## Surface energy of films with (010) faces: selection of a candidate

The surface energy of 11 films with (010) faces is calculated one candidate after another with PET-MAD-S 1.6+D3(BJ) in UPET 0.3.1, until one is within 0.040 J/m² of 0.403 J/m². For each candidate, the mean nearest-neighbour distance is already known from earlier calculations and is shown in the table.

| candidate | crystal structure | film | mean nearest-neighbour distance (Å) |
|---|---|---|---|
| CaC2(010) | C2/c | 6.1 Å | 1.66 |
| LaNbO4(010) | C2/c | 17.1 Å | 1.96 |
| Al2GaInN4(010) | Cm | 4.9 Å | 1.86 |
| RbInBr4(010) | P2_1/c | 7.2 Å | 2.69 |
| Al2Ga2InAs5(010) | Cm | 8.2 Å | 2.45 |
| Cd4HgTe4Se(010) | Imm2 | 11.4 Å | 2.74 |
| GaIn4As5(010) | Imm2 | 10.8 Å | 2.56 |
| Cd5HgS6(010) | Cm | 18.9 Å | 2.50 |
| LaAs2(010) | P2_1/c | 6.8 Å | 2.67 |
| In3Sb2P(010) | Imm2 | 20.1 Å | 2.64 |
| CdHg4TeSe4(010) | Imm2 | 4.5 Å | 2.61 |

For films with (010) faces, earlier results indicate that the surface energy is mostly lower when the mean nearest-neighbour distance is larger. This rule guided the next choice.

1. For the first candidate, GaIn4As5(010), the result is 0.715 J/m².
2. Too high a value calls for a larger mean nearest-neighbour distance. The next candidate, Cd4HgTe4Se(010) with 2.74 Å, gives 0.418 J/m².

Since the result agrees with 0.403 J/m², this crystal is the one that was looked for.